### Searching over the share of Si replaced by Al for a target lattice parameter c in ZrTiSi2 (P2_1/m)

In this example we ask at which share of Si replaced by Al the lattice parameter c of ZrTiSi2 (P2_1/m) reaches 6.738 Å, within 0.006 Å. We answer the question with calculations using PBEsol in the unnamed code. The available settings are limited to 0, 6.25, 12.5 and 25 %, and the answer must be sought among these.

To begin with, we try 25 %, and the result is 6.844 Å. Since the first run sat at the edge of the available settings and its value was too high, the remaining settings all lie on one side. Of these, 6.25 % is tried next and gives 6.752 Å. The direction was correct, but the target has not yet been reached. Continuing to 0 %, we obtain 6.734 Å. The value agrees with the target of 6.738 Å within the tolerance, which concludes the search after three runs. Interpolation between the runs places the exact value of 6.738 Å at about 1.39 %.

The following table summarizes the runs discussed so far, arranged in the sequence in which they were performed.

| share replaced (%) | c (Å) |
|---|---|
| 25 | 6.844 |
| 6.25 | 6.752 |
| 0 | 6.734 |